## Matching a required mean nearest-neighbour distance among crystals of four elements

Among 15 crystals of four elements, one with a mean nearest-neighbour distance of 2.814 Å to within 0.030 Å is sought. Each candidate in turn is calculated with SevenNet-0 in SevenNet.

The candidates and their known mean atomic masses are as follows.

```json
[
  {"candidate": "LuYGa2O6", "structure": "P4/mmm", "mean atomic mass (u)": 50},
  {"candidate": "In2Ag2Au3Sn2", "structure": "Imm2", "mean atomic mass (u)": 142},
  {"candidate": "MnZn5Cd2O8", "structure": "P3m1", "mean atomic mass (u)": 46},
  {"candidate": "Al3InSbAs3", "structure": "Ima2", "mean atomic mass (u)": 68},
  {"candidate": "YSc2In2N5", "structure": "Immm", "mean atomic mass (u)": 48},
  {"candidate": "TaNb2Al7Ni2", "structure": "Cm", "mean atomic mass (u)": 56},
  {"candidate": "ZrTi2NbN4", "structure": "P4/mmm", "mean atomic mass (u)": 42},
  {"candidate": "Ag2Au2SeO", "structure": "Amm2", "mean atomic mass (u)": 117},
  {"candidate": "Sr2ZrTiO6", "structure": "Fm-3m", "mean atomic mass (u)": 41},
  {"candidate": "Sc2GeTe2Se2", "structure": "I-4m2", "mean atomic mass (u)": 82},
  {"candidate": "YSc2In2N5", "structure": "Imm2", "mean atomic mass (u)": 48},
  {"candidate": "AlGaInN3", "structure": "P3m1", "mean atomic mass (u)": 42},
  {"candidate": "GaAgSeS", "structure": "I2_12_12_1", "mean atomic mass (u)": 72},
  {"candidate": "Ta3Nb3As2P4", "structure": "Pmm2", "mean atomic mass (u)": 91},
  {"candidate": "AlGaSbN", "structure": "P-6m2", "mean atomic mass (u)": 58}
]
```

The choice of candidates rests on earlier results for crystals of four elements: in these, a higher mean atomic mass usually comes with a larger mean nearest-neighbour distance.

The search starts with TaNb2Al7Ni2, which gives 2.643 Å. The value falls short of the target, so the search moves to a higher mean atomic mass, taking Sc2GeTe2Se2 (82 u). Its result is 2.795 Å. This crystal is therefore the one sought, and the search ends.